### Finding the pressure that gives ThFe2 (cubic Laves) the wanted mean nearest-neighbour distance

I want to know at what pressure the mean nearest-neighbour distance of ThFe2 (cubic Laves) comes to 2.7434 Å, within 0.0050 Å, and I determine this from r2SCAN calculations run in VASP 6.6.1. For this check, calculations are possible at 0, 3, 6, 9 and 12 GPa only, and I cannot add intermediate settings.

A first calculation at 0 GPa yields 2.7934 Å. It is known that pressure usually brings the atoms closer together. The value I have is too high, so I stepped to 6 GPa on the appropriate side and obtained 2.7425 Å. That meets the target within tolerance. I ended the search after two runs. An interpolation between the runs puts the exact value of 2.7434 Å at about 5.89 GPa.